The search here runs through 13 point defects in crystals that contain hafnium, looking for a change in volume per atom of 1.6 % within 0.2 %. Each candidate is calculated in turn with PBE+D3(BJ), using VASP.

Each candidate's distance to the site's neighbours has been calculated before, and the values are listed below.

| candidate | crystal structure | defect | mean distance to neighbours (Å) |
|---|---|---|---|
| Zr2HfSe6 | C2/m | Ta-doped, cell of 36 atoms | 2.6044 |
| Hf2TiS6 | C2/m | V-doped, cell of 36 atoms | 2.4007 |
| ZrHf2TaSe8 | P2/m | La-doped, cell of 24 atoms | 2.8632 |
| Hf2PtSnS8 | P2/m | 6.25% As | 2.6947 |
| ZrHfTe2S2 | P3m1 | 25% I | 2.9381 |
| ZrHf3Te3Se5 | Pm | I-doped, cell of 24 atoms | 2.9559 |
| HfTi4Se7S3 | P3m1 | 11.1% P | 2.4156 |
| Hf3SeS5 | P3m1 | Te-doped, cell of 36 atoms | 2.8608 |
| HfTiTe2Se2 | P2/m | I-doped, cell of 24 atoms | 2.9143 |
| ZrHfSn2Se4S4 | C2/m | 25% N | 2.1092 |
| HfReSe2S2 | P-6m2 | As-doped, cell of 24 atoms | 2.6085 |
| HfSn3Se6S2 | P3m1 | As-doped, cell of 36 atoms | 2.6896 |
| Hf3Se2S4 | P-3m1 | 6.25% As | 2.6637 |

Guided by earlier results for point defects in crystals that contain hafnium, the search relies on the finding that those with a larger distance to the site's neighbours mostly show a larger change in volume per atom.

To begin, Hf3Se2S4 with 6.25% As is calculated. Its change in volume per atom is −0.8 %. Since the value is below the target, ZrHfTe2S2 with 25% I follows, its distance to the site's neighbours of 2.9381 Å being larger. It returns 0.3 %. To bring the value up, a crystal with a larger distance to the site's neighbours is chosen: I-doped ZrHf3Te3Se5, at 2.9559 Å. It gives 1.7 %. That matches the target of 1.6 %, so this crystal is the one sought.